We had 16 crystals of space group C2/m and wanted one with a density of 8.355 g/cm³, give or take 0.300 g/cm³. Each candidate took its own PBE calculation in the unnamed code, one after the other. What we knew going in was the mean atomic mass of each candidate, shown below.

```
candidate     mean atomic mass (u)
Nb2V2WMo                     94.58
Zn6HgO7                      50.35
Ba2Hg3Pd7O14                 70.98
Ta4NbC5                      87.68
ZnGeO3                       37.20
SrCa5                        48.00
Na2CoSnO4                    35.95
Y2ScAl3N6                    32.31
Fe3Ni4                       57.47
KSn2BiO6                     58.15
In3AuSn4                    127.03
Si3Ge2                       45.90
Ga3AlN4                      36.52
Ga4GeS8                      46.77
Sc4AlN5                      27.68
Al4Pt3                       99.02
```

The choice was guided by earlier results for crystals of space group C2/m, where those with a higher mean atomic mass mostly also had a higher density.

The search began with Nb2V2WMo, at 9.611 g/cm³.

It was too high, so we went for a crystal with a lower mean atomic mass. That was Ta4NbC5, at 87.68 u, and it came out at 12.971 g/cm³.

The result for Ta4NbC5 moved away from the target, against the rule of thumb, so mean atomic mass was not all that mattered. We went on with the search. To bring the value down, the next pick had a lower mean atomic mass. It was ZnGeO3, whose mean atomic mass was 37.20 u, and the result was 5.639 g/cm³.

A straight line through the last two results put the target at a mean atomic mass of about 55.90 u. Of the crystals left, Fe3Ni4 came nearest, with 57.47 u, and it gave 8.446 g/cm³.

That matched 8.355 g/cm³, which made this the crystal we had been after.